**Finding the shear strain between [100] and [001] that gives TiNbO4 (I-4m2) a chosen mean nearest-neighbour distance**

At which shear strain between [100] and [001] does the mean nearest-neighbour distance of TiNbO4 (I-4m2) come to 2.003 Å? The tolerance is 0.001 Å. To answer this, I ran PBE calculations in SIESTA. We were limited to runs at 0, +1.12, +2.25 and +3.38 %.

I started at 0 %. This gives 2.008 Å. A value above the target at the end of the range leaves only one direction open. The run with +2.25 % comes next and gives 1.998 Å. I drew a straight line through the last two results. It meets the target at about +1.1 %. The nearest setting is +1.12 %, which gives 2.003 Å. This result is within the tolerance of the target. The search ends here.